Target: a density of 6.89 g/cm³ for PbF4 (I4/mmm), within 0.06 g/cm³. The pressure is varied, and each run is calculated with PBE+D3(BJ) in Quantum ESPRESSO. Only the settings 0, 2, 4 and 8 GPa are accessible to the calculations.

The first run, at 0 GPa, gives 6.10 g/cm³.

The result so far is too low. The search continues on the side indicated by the fact that pressure raises the density, with 4 GPa giving 6.86 g/cm³. This satisfies the target within tolerance, and the search ends.